Finding a target volume per atom among crystals that contain thallium

This section looks for a volume per atom of 38.50 Å³, within 0.80 Å³, among 14 crystals that contain thallium. We compute the volume per atom of each candidate separately, with AM05 in SIESTA 5.4.2.

Each candidate is listed below with its known mean atomic mass.

| candidate | structure | mean atomic mass (u) |
|---|---|---|
| TiTlPSe5 | C2/m | 84.8 |
| SrTlI3 | Cmcm | 134.5 |
| Sr2TlAgO4 | P4/mmm | 68.9 |
| Sc2Tl | P6_3/mmc | 98.1 |
| TlCu2Br3 | Cmcm | 95.2 |
| Tl2GeSnCl6 | Pm | 81.3 |
| ScTlSe2 | R-3m | 101.8 |
| Cs3TlPb4Br12 | Pm | 119.5 |
| Tl2BiAsCl8 | Immm | 81.4 |
| KTlSnF6 | P3m1 | 52.9 |
| SrTl | CsCl type | 146.0 |
| GaTlAsP | Pmm2 | 95.0 |
| Li2TlCuO2 | I4mm | 52.3 |
| TlAsCl4 | Cmmm | 70.2 |

Among crystals that contain thallium, earlier results link a higher mean atomic mass to a larger volume per atom in most cases. This guides the search. ScTlSe2 is calculated first. It gives 25.67 Å³. The value falls short of the target. A higher mean atomic mass is called for. SrTlI3 has 134.5 u and gives 41.78 Å³. A linear estimate from the last two results points to a mean atomic mass near 127.8 u. The closest remaining candidate is Cs3TlPb4Br12 (119.5 u). Its result is 38.17 Å³. The crystal matches the target within the tolerance. The search ends.